### Picking one of the films that contain yttrium by its surface energy

Using PET-OMAD-S in UPET, we calculate the surface energy of 12 films that contain yttrium, one at a time, until we find one at 0.205 J/m² within 0.040 J/m².

Here are the values of mean nearest-neighbour distance for the candidates, known from earlier calculations.

```json
[
  {"candidate": "Li3YBi2(10-10)", "crystal structure": "P-3m1", "film": "8.1 Å", "mean nearest-neighbour distance (Å)": 2.858},
  {"candidate": "YAs(001)", "crystal structure": "rock salt", "film": "5.8 Å", "mean nearest-neighbour distance (Å)": 2.844},
  {"candidate": "YTi2Ga4(101)", "crystal structure": "I4/mmm", "film": "8.3 Å", "mean nearest-neighbour distance (Å)": 2.632},
  {"candidate": "YNi(010)", "crystal structure": "Pnma", "film": "8.1 Å", "mean nearest-neighbour distance (Å)": 2.547},
  {"candidate": "YMgGa(10-10)", "crystal structure": "P-62m", "film": "12.3 Å", "mean nearest-neighbour distance (Å)": 2.834},
  {"candidate": "YAlInN3(11-20)", "crystal structure": "P3m1", "film": "4.8 Å", "mean nearest-neighbour distance (Å)": 2.086},
  {"candidate": "YCoO3(11-20)", "crystal structure": "R-3c", "film": "5.3 Å", "mean nearest-neighbour distance (Å)": 1.933},
  {"candidate": "NaYBi(001)", "crystal structure": "I4/mmm", "film": "8.3 Å", "mean nearest-neighbour distance (Å)": 3.291},
  {"candidate": "YScN2(110)", "crystal structure": "P4/mmm", "film": "11.7 Å", "mean nearest-neighbour distance (Å)": 2.262},
  {"candidate": "LaYO3(010)", "crystal structure": "P2_1/m", "film": "7.6 Å", "mean nearest-neighbour distance (Å)": 2.219},
  {"candidate": "YIn3(111)", "crystal structure": "Cu3Au type", "film": "7.9 Å", "mean nearest-neighbour distance (Å)": 3.163},
  {"candidate": "YTeF(11-20)", "crystal structure": "R-3m", "film": "8.2 Å", "mean nearest-neighbour distance (Å)": 2.555}
]
```

Earlier results show that, for films that contain yttrium, the surface energy is mostly lower where the mean nearest-neighbour distance is larger. This is the rule we use to pick candidates.

We begin with YTi2Ga4(101), which gives 1.374 J/m². Too high. The next candidate should have a larger mean nearest-neighbour distance, so we pick NaYBi(001), with 3.291 Å, and get 0.197 J/m². That makes this crystal the one we wanted, and the search is done.